## Which biaxial strain in the (100) plane gives SiGeC14 (Imm2) the wanted band gap

The task is to find the biaxial strain in the (100) plane that brings the band gap of SiGeC14 (Imm2) to 1.23 eV within 0.02 eV. I use PBE in GPAW for each run. Only the following settings can be computed: -0.75, 0, +0.75 and +1.5 %.

A first run at +0.75 % yields 1.38 eV. Since the result is too high and a single run shows no direction, I add a run at -0.75 %. It yields 1.69 eV. I draw a straight line through the last two results. It meets the target near +1.48 %, so I run at +1.5 %, the closest setting, and get 1.22 eV. That is close enough to the target of 1.23 eV, and I stop.